We have 9 crystals of space group Pmm2 and want the one with a density of 6.8 g/cm³, allowing 0.2 g/cm³. The density is calculated with PBEsol in VASP for one candidate at a time.

Each candidate comes with a known mean atomic mass, shown in this table.

| candidate | mean atomic mass (u) |
|---|---|
| CoCu2Pt2Rh | 113 |
| YAgTeS | 89 |
| Ca2In2O5 | 43 |
| Zr3Hf4Sn | 138 |
| Ni4Si3Ge | 49 |
| AuMo2BiO6 | 69 |
| Cd7Pd | 112 |
| Ca2TiSnO6 | 34 |
| Co3Cu2AgSn2 | 81 |

We pick candidates with one trend in mind. In earlier results for crystals of space group Pmm2, a higher mean atomic mass mostly came with a higher density.

1. Starting with CoCu2Pt2Rh, we get a density of 14.5 g/cm³.
2. That is too high, so the next candidate should have a lower mean atomic mass: Ca2TiSnO6, with 34 u. It gives 4.5 g/cm³.
3. Drawing a straight line through the last two points, we expect the target at a mean atomic mass of about 52 u. We pick Ni4Si3Ge, whose mean atomic mass of 49 u is nearest, and get 6.9 g/cm³.

The result is within the tolerance, and this crystal is the one the search was after.